Sought is the pressure at which YScO3 (R-3c) has a density of 4.23 g/cm³, within 0.02 g/cm³. Calculations with PBE in VASP are used. Runs are restricted to 0, 2.5, 5 and 10 GPa, and no other settings can be used.

A first run is made at 5 GPa, giving 4.40 g/cm³. It is known that pressure raises the density. With the current value too high, 2.5 GPa was therefore chosen next, and 4.31 g/cm³ was obtained. From a straight line through the last two results, the target is expected at about 0.3 GPa. The run at 0 GPa, the nearest possible, gives 4.22 g/cm³. The search ends at 0 GPa, where 4.22 g/cm³ is obtained, meeting the target of 4.23 g/cm³ after three runs.